### Crystals that contain tantalum: search by density of states near the Fermi level

We search 10 crystals that contain tantalum for a density of states near the Fermi level of 0.284 states/eV per atom within 0.020 states/eV per atom, running PBEsol in Quantum ESPRESSO for one candidate after another. For each candidate, the mean nearest-neighbour distance is already known from previous calculations:

```
candidate,mean nearest-neighbour distance (Å)
TaNiSi (half-Heusler),2.4288
TaMoN (P4/nmm),2.1654
TaCu (WC type),2.7552
ZrTaC2 (P4/mmm),2.2675
Zr2TiTaN4 (P4/mmm),2.2152
TaNbC2 (P4/nmm),2.2114
TaRu3W4 (P4/mmm),2.7037
TaNb (Cmmm),2.8343
Ta2CuRh (I4/mmm),2.7514
Ti2Ta3C5 (C2/m),2.1717
```

In earlier results for crystals that contain tantalum, the density of states near the Fermi level is mostly higher where the mean nearest-neighbour distance is larger. The search relies on this within these crystals. The search begins with TaCu, whose density of states near the Fermi level is 0.625 states/eV per atom. Since the value is too high, we choose TaRu3W4, whose mean nearest-neighbour distance is smaller at 2.7037 Å. The result is 0.884 states/eV per atom. The result for TaRu3W4 moved away from the target, against the rule of thumb, so the mean nearest-neighbour distance is not all that counts. Since the value is too high, we choose Zr2TiTaN4, whose mean nearest-neighbour distance is smaller at 2.2152 Å. The result is 0.377 states/eV per atom. Too high. The next candidate, TaMoN, has a smaller mean nearest-neighbour distance of 2.1654 Å and gives 0.250 states/eV per atom. A straight line through the two latest results suggests a mean nearest-neighbour distance of about 2.1787 Å. The next run is for Ti2Ta3C5, at 2.1717 Å, and gives 0.300 states/eV per atom. The search therefore ends here, with this crystal as the one sought.